To find where the effective hole mass of HfTi3O8 (Cm) comes to 3.038 mₑ, within 0.040 mₑ, we vary the biaxial strain in the (010) plane and calculate each setting with PBEsol in GPAW 26.7.0. Only the settings -1.2, 0, +1.2 and +2.4 % are available for calculation.

The first run, at 0 %, gives 3.155 mₑ. We are above the target but cannot yet tell which way to move, so the next run uses +2.4 % and returns 4.398 mₑ. The last step went the wrong way, so we try −1.2 %, on the other side. It gives 3.064 mₑ. This result lies close enough to the target of 3.038 mₑ, and the search ends after three runs.

The following table collects each calculation from the text, in the sequence in which it ran.

<table>
<tr><th>strain (%)</th><th>hole mass (mₑ)</th></tr>
<tr><td>0</td><td>3.155</td></tr>
<tr><td>2.4</td><td>4.398</td></tr>
<tr><td>−1.2</td><td>3.064</td></tr>
</table>